Which of 8 crystals that contain indium has a maximum zone-centre phonon frequency without LO shift of 357.6 cm⁻¹, within 9.0 cm⁻¹? The maximum zone-centre phonon frequency without LO shift is calculated for one candidate at a time with vdW-DF3-opt2 in Quantum ESPRESSO 7.5. For each candidate, the mean nearest-neighbour distance is already known from earlier calculations. The values follow.

| candidate | structure | mean nearest-neighbour distance (Å) |
|---|---|---|
| Sc3InO | Pm-3m | 2.3860 |
| LiInSeS | I2_12_12_1 | 2.4680 |
| GaInS3 | P6_3/mmc | 2.4635 |
| InAg3 | Cu3Au type | 2.9594 |
| InNi2Cu | P4/mmm | 2.6091 |
| InSe | P-6m2 | 2.6674 |
| GaInSe3 | P6_3/mmc | 2.5970 |
| InNiSb | half-Heusler | 2.7033 |

Earlier results for crystals that contain indium show that a larger mean nearest-neighbour distance mostly goes with a lower maximum zone-centre phonon frequency without LO shift. This guides the choice among the candidates.

The first calculation, for InAg3, gives 150.8 cm⁻¹. The value is too low. So the next pick is InNi2Cu, whose mean nearest-neighbour distance is smaller, at 2.6091 Å. It gives 244.0 cm⁻¹. Since this falls short of the target, the search moves to a smaller mean nearest-neighbour distance. GaInS3 has 2.4635 Å and gives 361.0 cm⁻¹. This is the crystal sought. The search took three runs.